Finding the biaxial strain in the (100) plane that gives ZrHfN (Cmmm) a chosen density

The question: at which biaxial strain in the (100) plane does the density of ZrHfN (Cmmm) reach 10.459 g/cm³, within 0.020 g/cm³? Calculations with PBEsol in VASP 6.6.1 answer it. Runs are available only at -2.4, -1.6, -0.8 and 0 %.

The starting point is 0 %. There the value is 10.210 g/cm³. At this point the value is too low. A known fact helps here: stretching a crystal usually lowers its density. It points the search toward -1.6 %. The value for -1.6 % is 10.448 g/cm³. The target was 10.459 g/cm³. This result lies within the tolerance, so we stop after two runs.